Screening point defects in crystals that contain nitrogen for a target substitution energy

Aim: find which of 12 point defects in crystals that contain nitrogen has a substitution energy of 2.8 eV, within 0.3 eV. The substitution energy is calculated with r2SCAN+D3(BJ)-ATM in the unnamed code, one candidate at a time. Table: distance to the site's neighbours for each candidate, from earlier calculations.

| candidate | crystal structure | defect | mean distance to neighbours (Å) |
|---|---|---|---|
| Zr3CN | R3c | S-doped, cell of 30 atoms | 2.47 |
| TaW2Mo2N5 | P3m1 | C-doped, cell of 40 atoms | 2.17 |
| Si2N2O | Cmc2_1 | H-doped, cell of 60 atoms | 1.71 |
| SiGe5N8 | Pm | In-doped, cell of 28 atoms | 2.04 |
| Mg2TaN3 | C2/m | Zr-doped, cell of 36 atoms | 2.18 |
| CuBC4N4 | P-43m | Ag-doped, cell of 40 atoms | 2.20 |
| Nb2CN | P-6m2 | B-doped, cell of 48 atoms | 2.26 |
| Si3N4 | P31c | Au-doped, cell of 28 atoms | 2.08 |
| InN | wurtzite | Li-doped, cell of 36 atoms | 2.16 |
| Al3Ga5N8 | P3m1 | Si-doped, cell of 48 atoms | 1.77 |
| CN | Pnnm | Ga-doped, cell of 64 atoms | 1.78 |
| In3P2N | P3m1 | Si-doped, cell of 24 atoms | 2.57 |

The choice uses a trend seen before in point defects in crystals that contain nitrogen. Crystals of this kind with a larger distance to the site's neighbours mostly have a lower substitution energy.

The search starts with B-doped Nb2CN. Result: 1.5 eV. Too low. So the next candidate has a smaller distance to the site's neighbours. This is C-doped TaW2Mo2N5, at 2.17 Å. Result: -0.3 eV. This step went away from the target, although the rule of thumb said otherwise. So the distance to the site's neighbours does not explain everything. C-doped TaW2Mo2N5 is set aside, and the search continues. I need a higher value, so I go to a crystal with a smaller distance to the site's neighbours. For In-doped SiGe5N8, with 2.04 Å, I get 3.0 eV. It meets the target of 2.8 eV within the tolerance. The search stops after three runs.